Looking for a target maximum zone-centre phonon frequency without LO shift among crystals of four elements

This search goes through 12 crystals of four elements to find one with a maximum zone-centre phonon frequency without LO shift of 665.79 cm⁻¹, within 20.00 cm⁻¹. The maximum zone-centre phonon frequency without LO shift is calculated for one candidate at a time, using SevenNet-l3i5+D3(BJ) in SevenNet 0.13.0. Here is the volume per atom of each candidate, taken from earlier calculations.

| candidate | structure | volume per atom (Å³) |
|---|---|---|
| LiBiSCl2 | Cmcm | 21.297 |
| In7As3P3N | Imm2 | 24.917 |
| TaNbV2O10 | Amm2 | 16.010 |
| ZrHfSeS5 | Pm | 20.709 |
| Sr2HfTiO6 | Pmm2 | 13.138 |
| Ca2ZrTiO6 | Amm2 | 13.283 |
| RbLiIBr | R3m | 32.256 |
| TiZn2PbO6 | R3 | 11.413 |
| Mg7HgSe2S6 | Cm | 23.573 |
| YSc2In2N5 | R3m | 12.525 |
| ScInCdO4 | R3m | 13.959 |
| BaMgTeSe | R3m | 29.723 |

In earlier results for crystals of four elements, the crystals with a lower maximum zone-centre phonon frequency without LO shift were mostly the ones with a larger volume per atom, so we use the volume per atom to guide the search.

First up is Mg7HgSe2S6, with a maximum zone-centre phonon frequency without LO shift of 381.17 cm⁻¹.

To bring the value up, we choose a crystal with a smaller volume per atom, namely ScInCdO4 (13.959 Å³). The result is 577.13 cm⁻¹.

Too low, so the next candidate should have a smaller volume per atom. We take TiZn2PbO6 (11.413 Å³) and get 656.62 cm⁻¹.

This crystal meets the target of 665.79 cm⁻¹ within the tolerance, and the search ends.